### Finding the pressure at which Al6CoCu4Ru (P2/m) reaches the wanted lattice parameter a

This report tracks a search for the pressure that brings the lattice parameter a of Al6CoCu4Ru (P2/m) to 4.879 Å within 0.003 Å, using MACE-MPA-0 in MACE. Runs are possible only at 0, 1.5, 3, 4.5 and 6 GPa.

The first run, at 0 GPa, gives 4.897 Å. The value so far is too high. Since pressure usually shortens the lattice parameters, the next run used 1.5 GPa, which gave 4.880 Å. The target, 4.879 Å, is met within tolerance. Search complete.